This entry records a search among 11 crystals of space group P3m1 for one with a maximum zone-centre phonon frequency without LO shift of 492 cm⁻¹, to within 30 cm⁻¹. Candidates are calculated one after another using r2SCAN in VASP. The bulk modulus of each candidate is known from earlier calculations and is listed below.

```
candidate  bulk modulus (GPa)
Ga2InSbP2                  64
AlGa2As3                   74
SrAlGeH                    54
AlGa2Sb3                   53
Cd2TeSe                    45
YGaN2                     135
AlB2PN2                   218
Si3C                      120
Ga3P2N                    104
GaInSb2                    46
Si5Sn                      83
```

Earlier results for crystals of space group P3m1 show that those with a higher bulk modulus mostly have a higher maximum zone-centre phonon frequency without LO shift. This trend guides the choice of candidates here.

Starting with YGaN2, the result was 646 cm⁻¹. The result exceeds the target. The next candidate is therefore Ga3P2N, whose bulk modulus is lower at 104 GPa. Its result was 588 cm⁻¹. The straight line through the two latest results met the target at a bulk modulus of about 53 GPa, and AlGa2Sb3, at 53 GPa, was the nearest candidate left. It gave 324 cm⁻¹. A linear estimate from the last two results placed the target at a bulk modulus of about 85 GPa. The nearest candidate left was Si5Sn (83 GPa), which gave 494 cm⁻¹. This identifies the crystal in question, and no further candidates were examined.